Which of 11 crystals of space group Fd-3m has a minimum direct gap of 2.628 eV, within 0.100 eV? To answer this, HSEsol calculations are run in VASP 6.6.1 on one candidate after another. All structures entering these calculations had previously been relaxed with PBEsol.

The following table gives the mean atomic mass of each candidate, which is known beforehand.

\begin{tabular}{lr}
\hline
candidate & mean atomic mass (u) \\
\hline
Ta2Hg2O7 & 79.6 \\
Ca2Ta2O7 & 50.4 \\
SnO2 & 50.2 \\
Yb2Ti2O7 & 50.3 \\
SiO2 & 20.0 \\
Ta2Pb2O7 & 80.8 \\
Ta2Cd2O7 & 63.5 \\
TiO2 & 26.6 \\
GeO2 & 34.9 \\
CO2 & 14.7 \\
Sc2Ti2O7 & 27.1 \\
\hline
\end{tabular}

Earlier results suggest a useful rule for crystals of space group Fd-3m: where the mean atomic mass is higher, the minimum direct gap is mostly smaller. The search followed this rule in choosing candidates.

The search begins with Ta2Cd2O7, for which the calculation gives 4.003 eV. As this is above the target, the next candidate is Ta2Pb2O7, whose mean atomic mass of 80.8 u is higher. Its calculation yields 2.590 eV. With this result the search is complete: this crystal is the one that was looked for, and it took two runs to find it.